At which biaxial strain in the (0001) plane does the volume per atom of Na3LiS4 (P-3m1) reach 21.01 Å³, within 0.08 Å³? Runs with PBEsol in GPAW answer this. The available settings are -2.4, -1.2, 0, +1.2 and +2.4 %. No other setting can be run.

A first run at 0 % yields 20.20 Å³. It is known that stretching a crystal usually gives it more volume. Because the current value is too low, the next run used +1.2 % and obtained 20.61 Å³. Drawing a straight line through the last two results puts the target near +2.4 %. The run at +2.4 %, the nearest setting, gives 21.02 Å³. This meets the target. The answer is +2.4 %, with 21.02 Å³, found in three runs.

Taken together, the runs form the sequence shown in the table below, from first to last.

```
strain (%)  volume per atom (Å³)
0                          20.20
1.2                        20.61
2.4                        21.02
```